The substitution energy is to be 1.2 eV, within 0.3 eV, for one of 15 bismuth-doped crystals. Candidates are calculated singly with PET-MAD-S 1.6, using UPET 0.3.1. For reference, earlier calculations provide the change in volume per atom of every candidate:

```
candidate,crystal structure,defect,change in volume (%)
Ni3Pd3Si2Ge,P-6,"Bi-doped, cell of 27 atoms",4.6
PdPtSiGe,P2_1/m,"Bi-doped, cell of 32 atoms",2.7
ZnCdHgTe3,P3m1,"Bi-doped, −2.4% biaxial strain in the (0001) plane, cell of 24 atoms",2.8
NbSiC2,R3m,"Bi-doped, cell of 28 atoms",4.8
Si3Ge3SnC,Pmm2,"Bi-doped, cell of 32 atoms",0.9
TiNb2MoN4,P-6m2,"Bi-doped, cell of 32 atoms",3.4
Cu2SiS3,Cc,"Bi-doped, cell of 36 atoms",3.6
SnPbSeS,R3m,"Bi-doped, cell of 28 atoms",1.2
MgHf2IN3,P4/mmm,"Bi-doped, cell of 28 atoms",2.6
ThGeSe,I4/mmm,"Bi-doped, cell of 30 atoms",1.3
TiTaNb2N4,P3m1,"Bi-doped, cell of 32 atoms",3.4
CuAgHgSnS4,I-4,"Bi-doped, cell of 32 atoms",1.6
ThRu2Ge2,I4/mmm,"Bi-doped, cell of 25 atoms",2.6
Zn4Hg2Te3Se3,P3m1,"Bi-doped, cell of 36 atoms",0.3
SnGeSiC,R3m,"Bi-doped, cell of 32 atoms",3.0
```

Earlier results suggest that, for bismuth-doped crystals, a larger change in volume per atom usually comes with a higher substitution energy, so we choose accordingly.

The calculation for Bi-doped ThGeSe, taken first, gives 0.4 eV. Too low, so Bi-doped CuAgHgSnS4 is tried next, with its larger change in volume per atom of 1.6 %. Result: 1.2 eV. That matches the target within the tolerance, and the search is complete after two runs.